This example shows how to search 14 crystals of space group P-42_1m for a mean nearest-neighbour distance of 1.992 Å, to within 0.008 Å, by calculating the mean nearest-neighbour distance of one candidate at a time with CHGNet 0.3.0 in the chgnet package.

We can make use of the mean atomic mass, which is known for every candidate and given in this table.

```
candidate  mean atomic mass (u)
AlPO4                      20.3
SiGeO4                     27.5
TaAlO4                     45.3
SnSiO4                     35.1
IrWO4                      73.3
AlSbO4                     35.5
NbAlO4                     30.6
TaNbO4                     56.3
WSiO4                      46.0
WO3                        58.0
NbVO4                      34.6
GeSnO4                     42.6
HfTiO4                     48.4
TiVO4                      27.1
```

For crystals of space group P-42_1m, earlier results suggest that the mean nearest-neighbour distance is mostly larger where the mean atomic mass is higher. This is our guide in choosing the next candidate.

First, GeSnO4: the calculation gives 1.941 Å.

We are below the target, so we go to HfTiO4, whose mean atomic mass is higher at 48.4 u. This gives 1.995 Å.

The result is near enough to 1.992 Å, and this crystal is the one we wanted.